Goal: find which of 10 crystals that contain oxygen has a band gap of 1.912 eV, within 0.200 eV. Candidates are calculated one at a time with PBE+D3 in CP2K 2026.2. The crystal structures were relaxed beforehand with r2SCAN. Known mean atomic masses of the candidates:

```
candidate	structure	mean atomic mass (u)
MgZnAl4O8	Cm	23
SiGeO4	P2_1/c	27
NaAlSi2O6	C2/c	20
SnO2	Pbcn	50
AgNO3	R3m	34
K2TeOF4	Cmcm	37
LaHO2	P2_1/m	43
HgNO3	R3m	53
SrAl2SnO6	I-42m	36
Li2SO4	P2_1/c	16
```

Earlier results show that for crystals that contain oxygen the mean atomic mass and the band gap mostly move in opposite directions: a higher mean atomic mass, a smaller band gap. The choice follows this rule. Run 1, MgZnAl4O8: 3.442 eV. Since the value is too high, we pick AgNO3, whose mean atomic mass is higher at 34 u. The result is 1.597 eV. Too low. We move to a lower mean atomic mass and take SiGeO4 (27 u), which gives 2.977 eV. The search has ended without a match. The results so far and the search rule put the wanted mean atomic mass between 27 u and 34 u, but no untried candidate falls in that range. The closest result came from AgNO3, with 1.597 eV.